This section looks for the biaxial strain in the (001) plane at which V2MoO8 (Cmm2) has a band gap of 1.912 eV. A deviation of 0.020 eV is allowed. The calculations use mTASK in VASP 6.6.1. A relaxation with r2SCAN was done first. The calculations here use the resulting structures. The calculations can only be done at -2, -1, 0, +1 and +2 %.

I started at −2 %. This gives 2.074 eV. A value above the target at the end of the range leaves only one direction open. The run with 0 % comes next and gives 1.772 eV. A straight line through the last two runs reaches the target at about −0.9 %. The nearest available setting is −1 %. It gives 1.926 eV. The result matches 1.912 eV within the tolerance. So the search stops after three runs.

The table below lists all runs described above, in the order they were made.

```
strain (%)	band gap (eV)
-2	2.074
0	1.772
-1	1.926
```